**Screening of crystals that contain magnesium by mean nearest-neighbour distance**

Among 9 crystals that contain magnesium, a crystal with a mean nearest-neighbour distance within 0.03 Å of 3.05 Å is sought. Each candidate is calculated in turn with PBEsol, using VASP.

The known mean atomic mass of the candidates is as follows.

```
candidate   structure  mean atomic mass (u)
MgCu2        I4_1/amd                    50
Mg8Ge3Sn        Pm-3m                    44
MgAg2SiTe4        I-4                    97
MgSc2HfO6          R3                    39
NaLaMg4As4       P2/m                    56
MgNb2O6      P2_12_12                    34
MgCu7O8            Cm                    37
MgCu7O8            Pm                    37
Li3MgTl4        P-4m2                   108
```

Among crystals that contain magnesium, a higher mean atomic mass has mostly gone with a larger mean nearest-neighbour distance in earlier results, and the search uses this as a guide.

We start with MgCu7O8 (Cm), which gives 1.92 Å.

This lies below the target. With its higher mean atomic mass of 108 u, Li3MgTl4 is calculated next and gives 3.05 Å.

This result lies within the tolerance, so this crystal is the one looked for.